Search over strain along [001] under uniaxial stress for a target density in WSi2 (I4/mmm)

The aim is to find the strain along [001] under uniaxial stress that brings the density of WSi2 (I4/mmm) to 9.85 g/cm³, within 0.01 g/cm³. We answer this with PBEsol in the unnamed code. The available settings are limited to -1.5, 0, +1.5 and +3 %.

We start at 0 % and obtain 9.94 g/cm³.

So far the result is too high. From physics, stretching a crystal usually lowers its density. This points to +3 %, and the run gives 9.75 g/cm³.

The last two runs define a straight line that meets the target at about +1.4 %. We therefore calculate at +1.5 %, the nearest option, which gives 9.85 g/cm³.

This value is within the tolerance, which ends the search.